## Finding the pressure that gives ZnS (zinc blende) the wanted minimum direct gap

Goal: find the pressure at which ZnS (zinc blende) has a minimum direct gap of 3.55 eV, give or take 0.02 eV. Method: HSE06@PBE in GPAW. Before these calculations, the structures had been relaxed with PBEsol. For this check, the available settings are 0, 1.5, 3 and 4.5 GPa, so the answer has to come from one of those.

At 0 GPa the result is 3.40 eV. First run: an extreme setting, and the value is too low. There is nothing further out in that direction, so the search moves the other way. 1.5 GPa gives 3.50 eV. Good direction, too small a step. At 4.5 GPa the result is 3.67 eV. A straight line through the last two runs reaches the target at about 2.4 GPa. The nearest available setting is 3 GPa, which gives 3.58 eV. This search ends without a match. The target, 3.55 eV, falls between the results for the neighbouring settings 1.5 GPa and 3 GPa, and neither is close enough. 3 GPa comes nearest, with 3.58 eV. A linear estimate puts the target at roughly 2.4 GPa.